### Sr2NbAlO6 (P4/mmm): setting the uniaxial stress by changing the strain along [001] under uniaxial stress

For Sr2NbAlO6 (P4/mmm), the strain along [001] under uniaxial stress is changed until the uniaxial stress is 4.26 GPa, within 0.50 GPa. All runs are done with r2SCAN in VASP. Only the values -2, -1, +1 and +2 % can be sampled in the calculations.

The starting point is -2 %. It gives -5.52 GPa.
The value so far is too low. We know that more stretching needs more tensile stress. The next run therefore used +1 %. It gave 2.34 GPa.
A straight line through the last two runs reaches the target at about +1.7 %. The nearest available setting is +2 %, which gives 4.42 GPa.
The result is within the tolerance, so the search stops. In total we made three runs.